TiSiGe (Fdd2): finding the share of Ge replaced by Al that gives the wanted volume per atom

Goal: a volume per atom of 14.91 Å³ for TiSiGe (Fdd2), within 0.01 Å³, by adjusting the share of Ge replaced by Al. Calculations: r2SCAN, VASP. The only settings available for runs are 0, 25, 50, 75 and 100 %.

The first run, at 100 %, gives 15.20 Å³. The next run uses 75 % and gives 15.13 Å³. I chose it because the first run, made at the extreme setting, gave a result that was too high, so only settings on one side were left. Right direction, not far enough yet. Next is 25 %, giving 14.98 Å³. A straight line through the last two runs reaches the target at about 2 %. The nearest setting available is 0 %, which gives 14.91 Å³. That is close enough to 14.91 Å³, so I ended the search here.

I have put every run from the steps above into the following table, in the order they were made.

```
share replaced (%)  volume per atom (Å³)
100                                15.20
75                                 15.13
25                                 14.98
0                                  14.91
```